Screening point defects in crystals that contain molybdenum for a given change in volume per atom

This section searches 9 point defects in crystals that contain molybdenum for a change in volume per atom of 1.44 %, with a tolerance of 0.07 %. The change in volume per atom of each candidate is computed in turn with VASP at the rSCAN level.

Values of the distance to the site's neighbours from earlier calculations are available for the candidates and are summarised below.

| candidate | crystal structure | defect | mean distance to neighbours (Å) |
|---|---|---|---|
| MoP | WC type | 25% Se, −0.8% biaxial strain in the (0001) plane | 2.50 |
| W3Mo2Si6Ge4 | I4mm | 25% As | 2.74 |
| Mo4SiGe7 | Pm | 14.3% Al | 2.61 |
| NbMoSi2Ge2 | Pm | 25% In | 2.90 |
| WMo2 | CdI2 type | 25% Nb, +1.2% biaxial strain in the (0001) plane | 2.76 |
| WMo | Cmmm | 25% Nb | 2.75 |
| Zr3MoN4 | P-6m2 | Hf-doped, cell of 32 atoms | 2.24 |
| TaMoC2 | P-6m2 | 25% Nb | 2.27 |
| MoAs2 | C2/m | 25% Ta | 2.83 |

Earlier results for point defects in crystals that contain molybdenum show that those with a larger distance to the site's neighbours mostly have a larger change in volume per atom. This was used to guide the choice.

The first calculation is for W3Mo2Si6Ge4 with 25% As and gives 0.69 %. The value is below the target, and NbMoSi2Ge2 with 25% In, with a larger distance to the site's neighbours of 2.90 Å, is tried next. It gives 4.06 %. From the last two results, a linear estimate gives roughly 2.78 Å for the distance to the site's neighbours. The candidate left that comes nearest is WMo2 with 25% Nb (2.76 Å). It gives 0.83 %. Because the result is too low, MoAs2 with 25% Ta is calculated next, as its distance to the site's neighbours of 2.83 Å is larger. It gives 1.82 %. Based on the results and the rule used to guide the search, the crystal sought should have a distance to the site's neighbours between 2.76 Å and 2.83 Å. None of the remaining candidates falls within these limits, so the search was stopped. The nearest value came from MoAs2 with 25% Ta (1.82 %).